At what biaxial strain in the (001) plane is the minimum direct gap of CsI (rock salt) 5.946 eV, to within 0.007 eV? We find out with G0W0@PBE calculations in ABINIT 10.8.3. These calculations use structures relaxed earlier with PBEsol. Runs are possible only at -3, -1.5, 0, +1.5 and +3 %.

We start at +1.5 % and get 5.891 eV. The value lies below the target, and a single point gives no direction. We therefore try 0 % and get 5.950 eV. That is within the tolerance. The search ends after two runs.